**A screen of crystals that contain magnesium for a chosen band gap**

Using Quantum ESPRESSO with RPBE, we calculate the band gap of 13 crystals that contain magnesium one at a time, until one reaches 4.73 eV within 0.20 eV. Structural relaxation was done separately, with PBE. Known values of mean atomic mass for all candidates:

| candidate | mean atomic mass (u) |
|---|---|
| Sr2MgB2O6 (C2/m) | 28.8 |
| K2MgFeF6 (C2/m) | 27.2 |
| Mg2Zn2H5F3 (Cm) | 20.1 |
| MgMnRh4O8 (F-43m) | 44.2 |
| Mg3Sc2N4 (C2/c) | 24.3 |
| LiMgP (P-62m) | 20.7 |
| Mg2Cd2SeS3 (Cmmm) | 56.1 |
| LaMgHg2 (Heusler) | 141.1 |
| MgTe (wurtzite) | 76.0 |
| MgSiO3 (C2/m) | 20.1 |
| MgRh2O4 (spinel) | 42.0 |
| Mg2Zr3O8 (P6_3mc) | 34.6 |
| Mg2ZnAg (Heusler) | 55.5 |

Earlier results for crystals that contain magnesium show that those with a higher mean atomic mass mostly have a smaller band gap. This guides the choice of candidates.

1. For MgTe, the first candidate, the result is 2.55 eV.
2. With the result too low, we turn to Mg2Zr3O8, which has a lower mean atomic mass (34.6 u). Result: 4.13 eV.
3. Below target, so we choose a lower mean atomic mass. Mg3Sc2N4 (24.3 u) gives 1.91 eV.
4. Against expectation, Mg3Sc2N4 took the value away from the target. Clearly more than mean atomic mass matters here, and the search goes on. Since the result falls short, the next pick has a lower mean atomic mass: MgSiO3 at 20.1 u, yielding 4.58 eV.

With this result, the crystal that was looked for is found after four runs.